**Finding the biaxial strain in the (0001) plane at which GaIn3Se2S2 (P3m1) reaches the wanted density**

This report tracks a search for the biaxial strain in the (0001) plane that brings the density of GaIn3Se2S2 (P3m1) to 4.96 g/cm³ within 0.02 g/cm³, using PBE+D3(BJ) in VASP 6.6.1. Calculations can be run at -4.5, -3, -1.5 and 0 % and at no other settings.

Run 1 at −1.5 % gives 5.06 g/cm³. It is known that stretching a crystal usually lowers its density. With the value too high, the next setting is 0 %, and it gives 4.96 g/cm³. This is within tolerance of the target, so the search ends.